Out of 13 crystals that contain nitrogen, one with a shear modulus of 181.34 GPa is sought, within 5.00 GPa. Each candidate is calculated in turn with PBE in VASP.

For each candidate, the volume per atom is already known from previous calculations. The table lists these values.

| candidate | volume per atom (Å³) |
|---|---|
| Zr2HfN3 (I4/mmm) | 11.985 |
| AlGa2In3N6 (P31m) | 13.683 |
| ScTi3N4 (Pm-3m) | 10.014 |
| TiMoN2 (P-3m1) | 9.903 |
| Mn6Ga2CN (P4/mmm) | 10.895 |
| B2PN (P3m1) | 8.851 |
| ScAlGaN3 (Imm2) | 10.002 |
| Sc4CN3 (Pm-3m) | 11.847 |
| Li7Au2N3 (R-3m) | 11.795 |
| YSc2AlN4 (P4/mmm) | 11.852 |
| Sc5AlN6 (C2/m) | 11.061 |
| Zr2HfTa3N6 (P-62m) | 11.301 |
| GaN (P6_3/mmc) | 11.704 |

Previous results for crystals that contain nitrogen suggest a link: a larger volume per atom mostly comes with a lower shear modulus. The choice of candidates follows this.

The first calculation, for Zr2HfN3, gives 152.72 GPa. The value lies below the target, so the next candidate needs a smaller volume per atom. Zr2HfTa3N6, with 11.301 Å³, gives 167.08 GPa. By a linear estimate from the last two results, the target lies near a volume per atom of 10.622 Å³. The closest candidate left is Mn6Ga2CN (10.895 Å³). It gives 125.42 GPa. This is against the rule of thumb: Mn6Ga2CN lies further from the target. Other factors besides the volume per atom matter. The search continues. Since the value is too low, TiMoN2 is chosen next for its smaller volume per atom, 9.903 Å³. It gives 214.42 GPa. Joining the last two results by a straight line suggests a volume per atom of about 10.272 Å³. ScTi3N4, at 10.014 Å³, is the nearest remaining candidate and gives 181.52 GPa. This is the crystal the search was aiming for.